The aim is to find the pressure that brings the lattice parameter b of ZrWSi2 (Pmmm) to 3.9024 Å, within 0.0020 Å. Each run is a PBEsol calculation in SIESTA 5.4.2. For reference, the available settings are 0, 3, 6 and 9 GPa, and no others.

At 0 GPa, the first calculation yields 3.9319 Å.

So far the result is too high, and pressure usually shortens the lattice parameters. The search therefore continues with 6 GPa, and the value becomes 3.9030 Å.

With this, the target of 3.9024 Å is reached within the tolerance, and no further runs are needed.